HfO2 (P4_2/nmc): setting the lattice parameter a by pressure

The task is to find the pressure at which the lattice parameter a of HfO2 (P4_2/nmc) reaches 3.558 Å, within 0.003 Å. We answer this with PET-OMat-S+D3(BJ) calculations in UPET. The available settings are 0, 3, 6, 9 and 12 GPa. Nothing in between can be computed.

Starting at 12 GPa, we obtain 3.520 Å.

We know that pressure usually shortens the lattice parameters. With the current value too low, that points towards 6 GPa, and the run there gives 3.544 Å.

From the last two runs, a linear estimate puts the target at roughly 2.5 GPa. We run at 3 GPa, as close as we can get, and obtain 3.557 Å.

This value is close enough to the target, and we stop after three runs.